**Finding the pressure that gives GaN (wurtzite) a chosen band gap**

Our goal: tune the pressure until the band gap of GaN (wurtzite) comes to 3.237 eV, to within 0.020 eV. Each run is a G0W0@PBE calculation done in ABINIT 10.8.3. Before any of this, the structures had already been relaxed with PBEsol. Keep in mind that runs are possible only at 0, 4, 8 and 12 GPa, and at no other setting.

The first run is at 0 GPa, and it gives 2.917 eV. Since the first run sat at one end of the range and its value was already too low, there is only one direction left to go. So we move to 4 GPa, which gives 3.089 eV. If we draw a straight line through the last two points, it hits the target near 7.4 GPa. So we run at 8 GPa, the closest available setting, and get 3.249 eV. That is within the tolerance of the target, so the search ends here.